A width of the top valence band target and a screen of crystals with the zinc-blende structure

Here the task is to pick, out of 11 crystals with the zinc-blende structure, one whose width of the top valence band is 5.7 eV, within 0.1 eV. Each candidate is run separately with r2SCAN in the unnamed code. Earlier calculations give the shortest interatomic distance of every candidate, listed below.

| candidate | shortest distance (Å) |
|---|---|
| GaSb | 2.655 |
| YP | 2.723 |
| AlSb | 2.675 |
| CdTe | 2.840 |
| BeSe | 2.235 |
| BP | 1.964 |
| InAs | 2.646 |
| BiB | 2.378 |
| BAs | 2.071 |
| GaP | 2.360 |
| AlP | 2.372 |

For crystals with the zinc-blende structure, earlier results suggest that a larger shortest interatomic distance usually comes with a smaller width of the top valence band, so the choice follows that trend.

Starting with YP, the result is 0.8 eV. The value falls short, so the choice falls on BP, which has a smaller shortest interatomic distance of 1.964 Å. It gives 5.7 eV. It falls within the tolerance, so the crystal has been found.